## Screening point defects in crystals that contain selenium by change in volume per atom

We search 13 point defects in crystals that contain selenium for a change in volume per atom of −3.633 %. The tolerance is 0.300 %. Candidates are calculated one at a time with PBE+D3(BJ) in VASP. Earlier calculations give the distance to the site's neighbours of each candidate. The table lists these values.

| candidate | crystal structure | defect | mean distance to neighbours (Å) |
|---|---|---|---|
| TaMoSe2S2 | P3m1 | I-doped, cell of 24 atoms | 2.81 |
| NbW2MoSe8 | Imm2 | 6.25% P | 2.42 |
| WMo2Se3S3 | Cm | Sb-doped, cell of 27 atoms | 2.73 |
| ZrHfTe2Se2 | P2/m | 12.5% Sb | 2.90 |
| WMo3Se7S | P3m1 | Bi-doped, cell of 36 atoms | 2.88 |
| Hf2Te2SeS | P3m1 | I-doped, cell of 24 atoms | 2.98 |
| WMoSe4 | P-3m1 | 16.7% Sb | 2.72 |
| TiPtSe4 | P-3m1 | 25% As | 2.60 |
| TiSnSe4 | P-3m1 | Zr-doped, cell of 24 atoms | 2.68 |
| Al2SeS | P-6m2 | N-doped, cell of 32 atoms | 1.88 |
| ZrHfSe4 | P-3m1 | Sb-doped, cell of 24 atoms | 2.92 |
| HfSnSe4 | P-3m1 | S-doped, cell of 24 atoms | 2.55 |
| TiPtTe2Se2 | P3m1 | 25% Bi | 2.76 |

Among point defects in crystals that contain selenium, a larger distance to the site's neighbours mostly goes with a larger change in volume per atom. Earlier results show this. It guides which candidate to try next. Starting with TiPtTe2Se2 with 25% Bi, we obtain 0.060 %. Above the target, so we move to a smaller distance to the site's neighbours. NbW2MoSe8 with 6.25% P (2.42 Å) yields −1.268 %. The result is too high. N-doped Al2SeS has a smaller distance to the site's neighbours, namely 1.88 Å. It comes out at −3.707 %. This is the crystal we wanted. No further candidates are needed.